At which strain along [001] under uniaxial stress does the electronic permittivity of P3N5 (Imm2) come to 5.378? The tolerance is 0.008. Runs are done with PBEsol in VASP. Calculations can be done for -3.6, -2.4, -1.2 and 0 % and for no other settings.

The first run is at 0 %. It gives 5.318.
An extreme setting was used for the first run. The value it gave was too low. The search can only move one way from there. -2.4 % came next. It gave 5.428.
The last two points on a straight line give about -1.3 % for the target. The run goes to -1.2 %, the nearest option, and gives 5.372.
The target was 5.378. This result is within the tolerance. No further runs are needed.